### Finding the thickness of a film with (100) faces that gives Zr5CN4 (C2/m) the density of states near the Fermi level we want

For Zr5CN4 (C2/m), we look for the thickness of a film with (100) faces that brings the density of states near the Fermi level to 0.319 states/eV per atom, within 0.001 states/eV per atom. Each run uses PBEsol in Quantum ESPRESSO 7.5. Here the calculations cover 4.7, 9.3, 14 and 18.7 Å and no other settings.

We start at 14 Å and get 0.322 states/eV per atom. We need a lower value but can't tell the direction from one run, so we check 9.3 Å. It gives 0.344 states/eV per atom. The last step takes us further off, so we switch sides and run 18.7 Å. It gives 0.319 states/eV per atom. We are within the tolerance now, so we can stop. In total it takes three runs.